# Selection of a candidate from crystals that contain scandium on the basis of formation energy

Which of 12 crystals that contain scandium has a formation energy of −2.1345 eV/atom within 0.0600 eV/atom? To answer this, candidates were calculated one after another using PBEsol as implemented in the unnamed code.

For reference, the values of volume per atom obtained in earlier calculations are summarised below for all candidates.

| candidate | volume per atom (Å³) |
|---|---|
| Mg2Sc6C (Fm-3m) | 21.26 |
| ScZn2Al2InO8 (C2/m) | 10.83 |
| YSc2N3 (P2_1/m) | 12.21 |
| Sc2SiGeO7 (Cm) | 11.90 |
| Y2ScBN4 (Cm) | 15.45 |
| Sc4Al3InN8 (P2/m) | 10.37 |
| Ho3ScN4 (Pm-3m) | 13.21 |
| La2ScRuO6 (P4/mmm) | 12.49 |
| LuYSc8Ga2N12 (C2/m) | 11.39 |
| ScInGe2O7 (C2) | 12.71 |
| Sc5GeTe4 (I4/m) | 23.67 |
| ScAl2BiO6 (I-42m) | 10.01 |

Earlier results for crystals that contain scandium show that those with a larger volume per atom mostly have a higher formation energy, and this trend was used to guide the choice of candidates.

We began with Sc2SiGeO7, obtaining a formation energy of −2.9211 eV/atom. Since the result is too low, a candidate with a larger volume per atom was selected, namely Y2ScBN4 (15.45 Å³), which gives −1.2774 eV/atom. The last two results, connected by a straight line, point to a volume per atom of around 13.60 Å³. Of those remaining, Ho3ScN4 lies nearest at 13.21 Å³ and yields −1.7684 eV/atom. Being above the target, this result points to a smaller volume per atom. La2ScRuO6, with 12.49 Å³, was therefore calculated next and gives −2.7508 eV/atom. This is too low, so a crystal with a larger volume per atom was chosen next: ScInGe2O7, with a volume per atom of 12.71 Å³. It gives −2.1422 eV/atom. The search thus ends with this crystal, whose value agrees with the target of −2.1345 eV/atom within the tolerance.